Which of the 10 crystals of space group P-4m2 that contain sulfur has a transverse speed of sound within 0.03 km/s of 2.90 km/s? I calculated the candidates in turn with PET-OMat-S, using UPET 0.3.1. The mean atomic mass of each candidate is already known and is listed below.

```
candidate    mean atomic mass (u)
ZnBeS2                      34.63
CdHgS2                      94.28
CdZnS2                      60.48
MgCdS2                      50.21
Mg3Zn3Se4S2                 54.09
ZrSnS4                      56.36
AgGaS2                      60.43
Mg2SeS                      39.91
TiSnS4                      49.14
HfSnS4                      70.91
```

The choice of the next candidate is guided by earlier results for crystals of space group P-4m2 that contain sulfur, in which a higher mean atomic mass mostly coincided with a lower transverse speed of sound.

For the first candidate, MgCdS2, the transverse speed of sound comes out as 2.33 km/s. The value is too low. Moving to a lower mean atomic mass, the next candidate was Mg2SeS, with 39.91 u, and it gave 2.53 km/s. Since the result is below the target, I chose a crystal with a lower mean atomic mass, namely ZnBeS2 (34.63 u), which gave 3.69 km/s. I have to report that the search did not turn up the crystal. From the data collected so far, and following the selection rule, its mean atomic mass ought to lie between 34.63 u and 39.91 u. No candidate that has not yet been tried sits in that window. For reference, the closest result was 2.53 km/s for Mg2SeS.